r2SCAN calculations in the unnamed code are used to find the thickness of a film with (110) faces that gives SnSeS (Imma) a minimum direct gap of 0.834 eV. A result within 0.030 eV counts as a match. Only 5.3, 8, 10.6 and 13.3 Å can be used as settings.

At 8 Å, the first result is 1.001 eV. Too high. A single run cannot show the direction, so 13.3 Å is tried next. It gives 0.768 eV.

The results at 8 Å and 13.3 Å bracket the target. 10.6 Å lies between them and is tried next. The result is 0.853 eV. This is within the tolerance of the target. The search ends.

Runs, in the order performed:

| thickness (Å) | minimum direct gap (eV) |
|---|---|
| 8 | 1.001 |
| 13.3 | 0.768 |
| 10.6 | 0.853 |